We look for the thickness of a film with (110) faces at which InN (zinc blende) has a minimum direct gap of 0.69 eV. A result within 0.04 eV of this counts as a match. All runs use LDA in CP2K. These calculations did not relax the structures themselves. The structures had already been relaxed with PBE. Only the following settings are open to us for calculations: 3.6, 5.3, 7.1 and 8.9 Å. Any answer must come from one of these.

As a starting point we choose 8.9 Å, and the calculation gives 0.46 eV.

A value that is too low at an extreme setting narrows the search a good deal: only the settings on one side are left. Following this, we move on to 5.3 Å. The calculation gives 0.79 eV.

The results at 5.3 Å and 8.9 Å lie on either side of the target. A setting between them, 7.1 Å, is the natural next choice. It gives 0.69 eV.

That result lies within the tolerance, and we can stop here. The search took three runs.